### Matching a target estimated Vickers hardness within crystals of space group P-43m

Goal: among 9 crystals of space group P-43m, find one whose estimated Vickers hardness is 35 GPa, allowing 1 GPa either way. We run PET-OMAD-S in UPET 0.3.1 for one candidate at a time. We start from the bulk modulus of the candidates, which earlier calculations have already provided.

| candidate | bulk modulus (GPa) |
|---|---|
| Si7Ge | 84.92 |
| Ge5Sn3 | 52.01 |
| In4Sb3P | 47.17 |
| Si3C5 | 232.42 |
| Ge7Sn | 59.07 |
| B4Sb3P | 115.12 |
| Al4Sb3P | 57.38 |
| Ga4Sb3P | 54.29 |
| Ga3InAs4 | 59.29 |

Earlier results for crystals of space group P-43m show that those with a higher bulk modulus mostly have a higher estimated Vickers hardness. We use that to pick the next candidate.

First up is Ga3InAs4, with an estimated Vickers hardness of 5 GPa. Since that falls short, we go for a higher bulk modulus. Si3C5, with a bulk modulus of 232.42 GPa, gives 35 GPa. So this crystal matches within the tolerance, and the search stops here.